**Finding the strain along [1-100] under uniaxial stress at which AlGa5P6 (P3m1) reaches a target volume per atom**

We sought the strain along [1-100] under uniaxial stress at which the volume per atom of AlGa5P6 (P3m1) reaches 20.913 Å³, within 0.010 Å³, using PBE calculations in VASP. Within this study, runs can be made at -1, -0.5, 0, +0.5 and +1 % and at no other setting.

Our initial setting of 0 % gives 20.848 Å³.

At this stage the result was too low. It is known that stretching a crystal usually gives it more volume, so +1 % was chosen next, giving 20.971 Å³.

From a straight line through the two most recent points, the target lies at roughly +0.53 %. At +0.5 %, the closest setting available, we obtain 20.910 Å³.

No further settings were tried, as this value falls within the tolerance. The search thus required three runs.